The aim is to find, among 12 crystals that contain indium, a crystal whose net spin moment per atom is 0.40 μB, to within 0.03 μB. Candidates are calculated one after the other using r2SCAN in VASP. Before these calculations, all structures had been relaxed with PBEsol. For each candidate, the density of states near the Fermi level is known from earlier calculations:

```
candidate,DOS within 0.2 eV of the Fermi level (states/eV per atom)
GaIn2FeTe6 (P-6m2),0.44
Ti3InO6 (R3),0.40
InCo4Ge3 (R3),0.24
ErYInCd (F-43m),1.42
InRuF4 (P-43m),0.97
Mn3InC (Pm-3m),0.51
Mn3In2Ru3C2 (P4mm),0.47
InFeO3 (cubic perovskite),0.43
In2CoNi2 (P3m1),0.57
InFePb (Ima2),0.49
Mn2GaInNi4 (R-3m),0.68
In4Mo (Immm),0.30
```

The choice here is guided by earlier results for crystals that contain indium, where a higher density of states near the Fermi level has mostly come with a larger net spin moment per atom.

The search starts with InRuF4, which gives 0.58 μB.

Since the result is above the target, a crystal with a lower density of states near the Fermi level comes next. In2CoNi2, at 0.57 states/eV per atom, gives 0.38 μB.

This crystal is within the tolerance, and the search is complete.